At what biaxial strain in the (100) plane does the volume per atom of Al6FeMo (C2/m) reach 13.815 Å³, within 0.050 Å³? Calculations with LDA in CP2K were used to find out. Bear in mind that we can only look at -2.4, -1.2, 0, +1.2 and +2.4 %, since those are the settings for which runs can be done here.

At 0 %, the starting point, the result is 13.624 Å³. The value so far is too low. Since stretching a crystal usually gives it more volume, the next setting to try is +1.2 %, which gives 13.848 Å³. That meets the target within the tolerance, which ends the search after two runs.